One candidate at a time, calculations with PBEsol in Quantum ESPRESSO 7.5 determine the mean nearest-neighbour distance until one of 14 crystals of space group P3m1 that contain nitrogen gives 1.910 Å within 0.010 Å.

The candidates and their known mean atomic masses are as follows.

```
candidate  mean atomic mass (u)
ZrMoN2                     53.8
HfCrN2                     64.6
TaWN                      126.3
MgZnSi2N4                  25.2
Al3InN4                    31.5
ZrHfMoN3                   67.9
ScAl2N3                    23.5
AlWN2                      59.7
Ga3SbPN                    62.7
ScAl2GaN4                  28.1
ZrTi2W3N6                  68.5
AlGa5N6                    38.3
NbMoCN                     53.7
Zr2HfCN2                   66.8
```

In earlier results for crystals of space group P3m1 that contain nitrogen, the mean nearest-neighbour distance is mostly larger when the mean atomic mass is higher. The candidates are chosen with this in mind.

ZrTi2W3N6 comes first and gives 2.158 Å.

The result exceeds the target. The search moves to a lower mean atomic mass and takes MgZnSi2N4 (25.2 u), which gives 1.781 Å.

A straight line through the last two results puts the target at a mean atomic mass of about 40.0 u. Among the remaining candidates, AlGa5N6 comes nearest (38.3 u) and gives 1.932 Å.

A straight line through the last two results reaches the target at a mean atomic mass near 36.4 u. Nearest among those left is Al3InN4 (31.5 u), with a result of 1.914 Å.

The search ends here, after four runs, with this crystal as the answer.